Finding the biaxial strain in the (0001) plane that gives BaLiP (P-62m) the wanted mean nearest-neighbour distance

This entry tracks the search for the biaxial strain in the (0001) plane that brings the mean nearest-neighbour distance of BaLiP (P-62m) to 3.0181 Å, within 0.0009 Å, using PBE+D3(BJ) calculations in SIESTA. The available runs cover 0, +0.8, +1.6 and +2.4 %, and nothing in between or beyond.

The first run, at 0 %, gives 2.9959 Å.

The value so far is too low. Since stretching a crystal usually moves its atoms apart, the next setting to try is +0.8 %, which gives 3.0060 Å.

The last two points, joined by a straight line, hit the target at about +1.76 %. At +1.6 %, the nearest setting on offer, the result is 3.0157 Å.

Still short of the target, though moving the right way. Going on to +2.4 % gives 3.0203 Å.

Between the neighbouring settings +1.6 % and +2.4 % the result passes the target of 3.0181 Å, but both miss it by more than the tolerance. So no setting fits. The closest one is +2.4 %, with 3.0203 Å, and a straight line between the two results crosses the target at about +2.02 %.